Using PBEsol in VASP, we search for the biaxial strain in the (0001) plane at which the mean nearest-neighbour distance of Co2NiSi6 (P-3m1) equals 2.2794 Å, give or take 0.0005 Å. Calculations are available only at -1.5, -1, -0.5 and 0 %, so the answer has to be one of these settings.

Starting at 0 %, we find 2.2849 Å. -1 % is the next choice: the value is too high, and stretching a crystal usually moves its atoms apart. It yields 2.2797 Å. That is close enough to 2.2794 Å, and the search stops after two runs.